I want the share of Bi replaced by Sb at which the lattice parameter a of AlWBi (I4mm) reaches 3.5341 Å, within 0.0030 Å. I calculate it with PET-OMat-S in UPET 0.3.1. The available settings are 0, 25, 50, 75 and 100 %, and nothing in between.

First run, at 75 %: 3.4975 Å.

Below the target. To find the direction, I add a run at 100 %. It gives 3.4806 Å.

The last two points, joined by a straight line, put the target near 21 %. Closest available: 25 %. It gives 3.5250 Å.

From a straight line through the last two runs: about 10 %. Next run at 0 %, the closest I can use. Result: 3.5329 Å.

This result is within the tolerance, so no further runs are needed.